Which of 9 crystals of two elements has a formation energy of -3.156 eV/atom, within 0.100 eV/atom? This was determined by calculating the formation energy of one candidate at a time in the unnamed plane-wave code with LDA. The known values of mean atomic mass for all candidates are given in the following table.

```json
[
  {"candidate": "ScPd (CsCl type)", "mean atomic mass (u)": 76},
  {"candidate": "W5Ge3 (I4/mcm)", "mean atomic mass (u)": 142},
  {"candidate": "SrO (CsCl type)", "mean atomic mass (u)": 52},
  {"candidate": "LiF (zinc blende)", "mean atomic mass (u)": 13},
  {"candidate": "ZrGe (Pnma)", "mean atomic mass (u)": 82},
  {"candidate": "BeCl2 (Ibam)", "mean atomic mass (u)": 27},
  {"candidate": "Zn3N2 (Ia-3)", "mean atomic mass (u)": 45},
  {"candidate": "TiSi2 (Cmcm)", "mean atomic mass (u)": 35},
  {"candidate": "CuZn (CsCl type)", "mean atomic mass (u)": 64}
]
```

For crystals of two elements, earlier results show that a higher mean atomic mass mostly goes with a higher formation energy. This was used to guide the choice. The search begins with W5Ge3. Its formation energy comes out as 0.120 eV/atom. Too high a value is obtained, so the search moves to a lower mean atomic mass. TiSi2, at 35 u, gives -0.680 eV/atom. This is too high, so a crystal with a lower mean atomic mass is taken next: LiF, with a mean atomic mass of 13 u. It gives -3.122 eV/atom. This crystal meets the tolerance and is the one that was looked for.